The aim here is to find, among 13 crystals of two elements, one with a shortest interatomic distance of 2.10 Å to within 0.04 Å. Each candidate is calculated in turn using r2SCAN in the unnamed plane-wave code.

Each candidate's mean atomic mass is known in advance, as the following table shows.

| candidate | structure | mean atomic mass (u) |
|---|---|---|
| ZrO2 | Pca2_1 | 41.1 |
| TiSb | CsCl type | 84.8 |
| LiF | CsCl type | 13.0 |
| TiAl | P4/mmm | 37.4 |
| RuO2 | rutile | 44.4 |
| SiO2 | P4_12_12 | 20.0 |
| WSe2 | Fm-3m | 113.9 |
| VN | rock salt | 32.5 |
| SnSe2 | rutile | 92.2 |
| NiGe | Pnma | 65.7 |
| AgCl | rock salt | 71.7 |
| NbSi2 | P6_422 | 49.7 |
| TiN | rock salt | 30.9 |

For crystals of two elements, a higher mean atomic mass has mostly gone along with a larger shortest interatomic distance in earlier results. That trend guides which candidate to try. Our first calculation, for TiSb, yields 2.95 Å. Too high, so a lower mean atomic mass is called for. The next choice is TiN, at 30.9 u, and it yields 2.12 Å. That settles it: this is the crystal the search set out to find.